Goal: find, among 10 crystals of three elements, a crystal with a shear modulus of 30 GPa, within 5 GPa. We run PBEsol in VASP on one candidate at a time.

Let's start from what we have: the volume per atom of every candidate, known from earlier calculations.

```json
[
  {"candidate": "CaSnSe2", "structure": "P4/mmm", "volume per atom (Å³)": 25.96},
  {"candidate": "RbYF4", "structure": "R-3m", "volume per atom (Å³)": 16.69},
  {"candidate": "Zr2PC", "structure": "P4/mmm", "volume per atom (Å³)": 15.45},
  {"candidate": "Zn2CdSb2", "structure": "P-3m1", "volume per atom (Å³)": 23.37},
  {"candidate": "GaInSe2", "structure": "Pmn2_1", "volume per atom (Å³)": 23.72},
  {"candidate": "SiSn3O8", "structure": "Immm", "volume per atom (Å³)": 11.08},
  {"candidate": "ScZr3N4", "structure": "Pm-3m", "volume per atom (Å³)": 11.64},
  {"candidate": "CsLiS", "structure": "P6_3/mmc", "volume per atom (Å³)": 26.77},
  {"candidate": "Sc3GaN4", "structure": "Pmmm", "volume per atom (Å³)": 10.81},
  {"candidate": "KNaI2", "structure": "R-3m", "volume per atom (Å³)": 37.66}
]
```

In crystals of three elements, the trend from earlier results is that the shear modulus is mostly lower where the volume per atom is larger. We'll let that guide the choice.

1. First up is SiSn3O8: 90 GPa.
2. Since the result is above the target, we pick RbYF4 with its larger volume per atom of 16.69 Å³. That gives 27 GPa.

This crystal fits, and the search ends after two runs.